Worked example: choosing among single layers that contain selenium by electron affinity

Using HSE06 calculations in VASP, one crystal at a time, we look among 10 single layers that contain selenium for an electron affinity of 4.94 eV, within 0.05 eV. We start from structures that had already been relaxed with PBEsol.

For each candidate, the band gap has been calculated before, and we gather these values in the table below.

```
candidate,band gap (eV)
ZrSe2,1.1
Hf2SnSe3S3,1.3
WMo2Se2S4,2.3
ZrSnSe3S,0.4
Sc2SeS2,2.2
HfPtSe2S2,1.2
Zr2TiSnSe3S5,0.6
TiPtSe2S2,0.8
Zr8Te3SeS12,0.5
InBiTeSe2,0.2
```

Earlier results for single layers that contain selenium show that band gap and electron affinity mostly move in opposite directions, so that a larger band gap tends to go with a smaller value of electron affinity. We use this to guide the choice among the candidates.

We start with WMo2Se2S4, for which the calculation gives 3.72 eV.

This is too low, so we turn to a crystal with a smaller band gap: ZrSe2, whose band gap is 1.1 eV. It gives 4.95 eV.

This crystal is therefore the one we were looking for.